# Candidates among crystals of three elements for a set shear modulus

PBEsol calculations in VASP 6.6.1 are run on 13 crystals of three elements, one at a time, until one shows a shear modulus of 46.17 GPa within 6.00 GPa.

The table lists the volume per atom of each candidate, taken from earlier calculations.

| candidate | structure | volume per atom (Å³) |
|---|---|---|
| Mg5ZnO6 | P4/mmm | 9.41 |
| Si3GeSn2 | I-4m2 | 24.97 |
| Cs2NaBr3 | P-3m1 | 38.89 |
| Mg3TeS2 | P31m | 25.68 |
| HfTiC2 | P4/mmm | 11.16 |
| KTaO3 | R-3 | 15.14 |
| LiTaSe2 | P6_3/mmc | 17.56 |
| WSiGe | P4/nmm | 14.16 |
| AlCoRu | I4mm | 12.36 |
| LuGaO3 | cubic perovskite | 10.76 |
| Al4CuPt | P4/mmm | 16.67 |
| B5As2P3 | R3m | 12.37 |
| Cd2TeSe | I-42d | 31.10 |

Earlier results for crystals of three elements show that those with a larger volume per atom mostly have a lower shear modulus. This guides the choice. The first calculation, for Mg3TeS2, gives a shear modulus of 14.97 GPa. The value is too low. Moving to a smaller volume per atom, we take LiTaSe2, whose volume per atom is 17.56 Å³, and obtain 52.81 GPa. The result lies above the target. A crystal with a larger volume per atom comes next, Si3GeSn2 (24.97 Å³), and gives 42.57 GPa. This crystal is the one that was looked for, so the search ends after three runs.